Target for AlN (wurtzite): a band gap of 3.96 eV, within 0.02 eV. I change the pressure and calculate each setting with PBE in the unnamed code. The settings open to me are -2, -1, 0, 0.9, 2.1, 4.5, 9, 15, 22.5 and 30 GPa, and nothing else.

At -1 GPa the result is 3.99 eV. Above target. One run is not enough to choose a direction, so next is 2.1 GPa, giving 4.12 eV. By a straight line through the last two results, the target lies at about -1.72 GPa. I ran the nearest setting, -2 GPa, and got 3.95 eV. Close enough to 3.96 eV. Search done.

All runs from this entry, in the order I carried them out, are in the table below.

```
pressure (GPa)  band gap (eV)
-1                       3.99
2.1                      4.12
-2                       3.95
```